This part of the work searches over pressure for W4Si3Ge5 (Imm2) until its lattice parameter a matches 4.570 Å to within 0.007 Å, using PBEsol calculations in the unnamed code. The available settings are 0, 5, 10 and 15 GPa, and nothing in between can be run.

The first run, at 0 GPa, gives 4.622 Å. So far the result is too high. Since pressure usually shortens the lattice parameters, we moved to 5 GPa next, and that gave 4.585 Å. We are heading the right way and need to go further, so the next run is at 15 GPa. It comes out at 4.522 Å. Since the target falls between what we got at 5 GPa and at 15 GPa, the next run is at 10 GPa, between the two. The result is 4.552 Å. Settings 5 GPa and 10 GPa are neighbours, and the target of 4.570 Å lies between their results, but neither result is within the tolerance. The closest is 5 GPa, with 4.585 Å. A straight line between the two results reaches 4.570 Å at about 7.3 GPa.